## Looking among crystals that contain oxygen for one with a given minimum direct gap

Here 11 crystals that contain oxygen are screened for a minimum direct gap of 2.506 eV, with a tolerance of 0.100 eV, by calculating one candidate after the other with HSE06@PBE in GPAW 26.7.0. The geometries used here come from an earlier relaxation with PBEsol.

The mean atomic mass, known beforehand for all candidates, is given in the table below.

| candidate | structure | mean atomic mass (u) |
|---|---|---|
| Mg2Pt3O8 | R-3m | 59 |
| HfWO5 | I4mm | 63 |
| Ca2SiO4 | I4/mmm | 25 |
| Sr2Ca2Sb2O | Imm2 | 74 |
| ZnAl2O4 | spinel | 26 |
| MgZnW2O8 | P2 | 49 |
| RbNaSeO4 | P-3m1 | 36 |
| CaCO3 | Pnma | 20 |
| GePbO2 | Cmc2_1 | 78 |
| ZrSnPb2O6 | P4/mmm | 72 |
| HfSi2SnO8 | I-4 | 40 |

Among crystals that contain oxygen, earlier results indicate that a higher mean atomic mass usually goes with a smaller minimum direct gap. That trend is used to guide the search.

The first candidate is MgZnW2O8, and its minimum direct gap comes out at 5.018 eV. The result is too high, so a crystal whose mean atomic mass is higher comes next. That is GePbO2 (78 u), which gives 2.562 eV. This crystal fits the requirement, so no further candidates need to be checked.